This section searches 14 crystals of space group P2/m that contain sulfur for a lattice parameter b of 4.01 Å within 0.03 Å. Each candidate is calculated in turn with SevenNet-l3i5 in SevenNet.

For all candidates, the mean atomic mass is known in advance, as the following table shows.

| candidate | mean atomic mass (u) |
|---|---|
| ZrCrAgS4 | 54 |
| Ge6Se5S | 72 |
| Pb6Se5S | 139 |
| MgSnPb4S6 | 97 |
| FeRuS4 | 48 |
| NiCuSe2S2 | 57 |
| ZnHgPb6S8 | 110 |
| ReMoC2S2 | 62 |
| Cd6Se5S | 92 |
| Sn6Se5S | 95 |
| AlCdS2Cl | 48 |
| Y4S3O3 | 50 |
| ZnReS4 | 63 |
| LiScTaS4 | 52 |

Earlier results for crystals of space group P2/m that contain sulfur show that those with a higher mean atomic mass mostly have a larger lattice parameter b. This guides the choice of candidates.

1. We begin with NiCuSe2S2, which gives 3.73 Å.
2. The value falls short of the target, so we move to Ge6Se5S, whose mean atomic mass of 72 u is higher. It gives 4.00 Å.

The result matches the target within the tolerance, which identifies this crystal as the one sought.